Using PW91 in SIESTA 5.4.2, we searched for the biaxial strain in the (001) plane at which the volume per atom of Si3GeO8 (P-4) came to 14.937 Å³, within 0.010 Å³. The only settings at which runs could be carried out were 0, +0.5, +1 and +1.5 %.

At 0 %, the first calculation gave 14.645 Å³.

At this point the value was too low. From physics, stretching a crystal usually gives it more volume. Following this, +1 % was run next and gave 14.833 Å³.

A straight line through the last two runs reached the target at about +1.55 %. The nearest available setting was +1.5 %, which gave 14.932 Å³.

The result was within the tolerance, and the search ended here after three runs.